Our task is to find a crystal. It should have a substitution energy of −0.650 eV, within 0.070 eV. The candidates are 17 aluminium-doped crystals that contain copper, and we calculate them one by one with PBEsol in VASP. Here is a table of the distance to the site's neighbours for all candidates. The values come from earlier calculations.

| candidate | crystal structure | defect | mean distance to neighbours (Å) |
|---|---|---|---|
| Cr2CuS4 | spinel | Al-doped, cell of 28 atoms | 2.262 |
| Cu2HgSnS4 | I-42m | Al-doped, cell of 32 atoms | 2.278 |
| NiCu2 | fluorite | Al-doped, cell of 24 atoms | 2.408 |
| GaCuSe2 | I-42d | Al-doped, cell of 32 atoms | 2.414 |
| NiCu | P4/mmm | Al-doped, cell of 32 atoms | 2.507 |
| MgCu4Sn | F-43m | Al-doped, cell of 24 atoms | 2.902 |
| Cu2HgSiTe4 | I-42m | Al-doped, cell of 32 atoms | 2.619 |
| Ga2InCuO4 | P-6m2 | Al-doped, cell of 32 atoms | 1.938 |
| Cr2CuSe4 | spinel | Al-doped, cell of 28 atoms | 2.399 |
| ZnCu2GeSe4 | I-4 | Al-doped, cell of 32 atoms | 2.428 |
| NiCuAgSn | F-43m | Al-doped, cell of 32 atoms | 2.572 |
| Ti2CuS4 | spinel | Al-doped, cell of 28 atoms | 2.248 |
| Zn2GaCuS4 | I-42m | Al-doped, cell of 32 atoms | 2.269 |
| Hf2ZnCuSi4 | P-4m2 | Al-doped, cell of 32 atoms | 2.550 |
| Cu | fcc | Al-doped, cell of 27 atoms | 2.540 |
| Cu2ZnSnSe4 | I-42m | Al-doped, cell of 32 atoms | 2.433 |
| InCuSe2 | I-42d | Al-doped, cell of 32 atoms | 2.438 |

The distance to the site's neighbours is a good guide here. For aluminium-doped crystals that contain copper, earlier results show that a larger distance to the site's neighbours mostly means a higher substitution energy. We choose candidates with this in mind. The search starts at Al-doped NiCuAgSn. There the substitution energy is −0.432 eV. The result is above what we want. We turn to Al-doped NiCu, which has a smaller distance to the site's neighbours of 2.507 Å. Its calculation gives −1.630 eV. A straight line through the last two results puts the target at a distance to the site's neighbours of about 2.560 Å. Of the remaining candidates, Al-doped Hf2ZnCuSi4 comes nearest (2.550 Å), and it gives −0.061 eV. This result is too high. So we pick a crystal with a smaller distance to the site's neighbours. We choose Al-doped Cu, whose distance to the site's neighbours is 2.540 Å. It gives −0.622 eV. So this crystal matches the target of −0.650 eV. We can stop the search now.